At which biaxial strain in the (0001) plane does the mean nearest-neighbour distance of TaNbS4 (P-3m1) reach 2.4851 Å, within 0.0020 Å? To answer this, we ran r2SCAN+D3(BJ) calculations in VASP 6.6.1. Keep in mind that results exist only at -2, -1, 0, +1 and +2 %.

At 0 %, the first result is 2.4680 Å. So far the result is too low. We know that stretching a crystal usually moves its atoms apart, so the search moves to +1 %. That run gives 2.4766 Å.

A straight line through the last two runs reaches the target at about +2.0 %. The nearest available setting is +2 %, which gives 2.4855 Å. That result is within the tolerance, which ends the search.